Search over thickness of a film with (11-20) faces for a set band gap of NaLi5P2 (P3m1)

The task is to find the thickness of a film with (11-20) faces for which the band gap of NaLi5P2 (P3m1) equals 1.183 eV, allowing 0.030 eV. Runs are done with HSE06 in VASP 6.6.1. Structures were relaxed beforehand with PBEsol. Calculations are limited to the settings 4.3, 6.5, 8.6 and 10.8 Å.

Run 1, at 10.8 Å, gives 1.837 eV. An end setting was used first and its value is too high. Only one side is left to search, and 6.5 Å comes next, with 1.549 eV. Moving on in the same direction to 4.3 Å, since the last step fell short, gives 1.198 eV. That meets the target of 1.183 eV within tolerance. No further runs needed.

Each of the runs above appears in the following table, in chronological order.

| thickness (Å) | band gap (eV) |
|---|---|
| 10.8 | 1.837 |
| 6.5 | 1.549 |
| 4.3 | 1.198 |